Using PBE calculations in VASP, one crystal at a time, we look among 12 crystals of space group R3m that contain phosphorus for a density of 4.02 g/cm³, within 0.10 g/cm³.

Before any calculation, the mean atomic mass of all candidates is known. It is listed below.

```
candidate      mean atomic mass (u)
Al5B2As5P2                       42
LuAgPF                           83
Ga7SbAs2P4                       63
Al4In4Sb4As3P                    82
Al2GaInAs2P2                     56
Al2Ga3P5                         42
Ga3InBi3P                       123
K4BeAsP                          39
SnPbP2                           97
AlIn6P7                          67
Ga3Sb2P5                         61
Ga2In2AsP3                       67
```

The search is guided by a trend seen in earlier results for crystals of space group R3m that contain phosphorus. In these, the ones with a higher mean atomic mass mostly have a higher density as well.

Beginning with LuAgPF, we find 8.11 g/cm³.

This is too high, so we turn to a crystal with a lower mean atomic mass: K4BeAsP, whose mean atomic mass is 39 u. It gives 1.90 g/cm³.

If the last two results are joined by a straight line, the target falls at a mean atomic mass of about 54 u. The remaining candidate closest to this is Al2GaInAs2P2, with 56 u, and we find 3.96 g/cm³.

The result meets the condition, so this is the crystal sought, found after three runs.